## Finding a target Debye temperature among crystals that contain bromine

I looked among 14 crystals that contain bromine for a Debye temperature of 147.42 K, within 2.00 K. The Debye temperature was calculated for one candidate after another, with PBEsol in GPAW 26.7.0.

The table below gives the known mean atomic mass of every candidate.

| candidate | structure | mean atomic mass (u) |
|---|---|---|
| Cs2BrCl | Heusler | 95.3 |
| Cs2TeBr3Cl3 | R3m | 82.2 |
| Cs2InAgBr2Cl4 | I4/mmm | 79.0 |
| In2IBr | Amm2 | 109.1 |
| KBr | rock salt | 59.5 |
| CuBr | zinc blende | 71.7 |
| CsBr | CsCl type | 106.4 |
| Cu2BrCl | P-4m2 | 60.6 |
| CsGeI2Br | P4/mmm | 107.8 |
| CsPbBrCl2 | P4/mmm | 98.2 |
| CsGeBr3 | R3m | 89.1 |
| KSn2AsBr2 | P-6m2 | 85.2 |
| Tl2BrCl | P4/mmm | 131.0 |
| MnInBr3 | R3m | 81.9 |

I relied on a trend seen in earlier results for crystals that contain bromine: where the mean atomic mass is higher, the Debye temperature mostly falls.

For the first candidate, KSn2AsBr2, the Debye temperature is 177.46 K. That is too high, so I turned next to a crystal with a higher mean atomic mass: In2IBr, whose mean atomic mass is 109.1 u. It gives 136.62 K. A straight line through the last two results puts the target at a mean atomic mass of about 102.8 u. Of the remaining candidates, CsBr comes nearest, at 106.4 u. It gives 140.60 K. Too low, so I looked for a lower mean atomic mass and took CsPbBrCl2 (98.2 u). The result is 148.23 K. I therefore take this crystal as the answer to the search, after four runs in total.